We look for a crystal with a longitudinal speed of sound of 3.5 km/s, within 0.1 km/s, among 12 crystals with the zinc-blende structure. Each candidate is calculated separately with PET-OMAD-S, using UPET 0.3.1. For each candidate, the mean nearest-neighbour distance has been computed before. The following table lists these values.

```
candidate	mean nearest-neighbour distance (Å)
GaBi	2.739
HgTe	2.824
CdSe	2.634
MgTe	2.787
CdS	2.524
CdTe	2.813
PdTe	2.586
ZnO	1.971
InN	2.161
LiI	2.740
BSb	2.262
ZnTe	2.630
```

In earlier results for crystals with the zinc-blende structure, candidates with a larger mean nearest-neighbour distance have mostly had a lower longitudinal speed of sound. This is used here to narrow the choice.

We begin with ZnTe, for which the calculation gives 3.7 km/s.

As the result exceeds the target, we turn to a crystal with a larger mean nearest-neighbour distance, namely CdSe (2.634 Å), which yields 3.5 km/s.

This crystal is therefore the one that was looked for, and the search ends here.